### AlGaIn2S6 (P-6m2): solving for the pressure at a given band gap

Question: at which pressure does the band gap of AlGaIn2S6 (P-6m2) reach 0.513 eV, within 0.007 eV? We answer it with calculations using PBE in CP2K 2026.2. Before these calculations, the structures had been relaxed with PBEsol. The available settings are 0, 0.5, 1 and 2 GPa. There are no runs at any other setting.

Starting point: 0.5 GPa, which gives 0.415 eV. Too low, and one run alone gives no direction. At 0 GPa the result is 0.381 eV. On a straight line through the last two results, the target sits at about 1.94 GPa. At 2 GPa, the nearest setting, we get 0.511 eV. This lies within the tolerance of the target, and the search is done.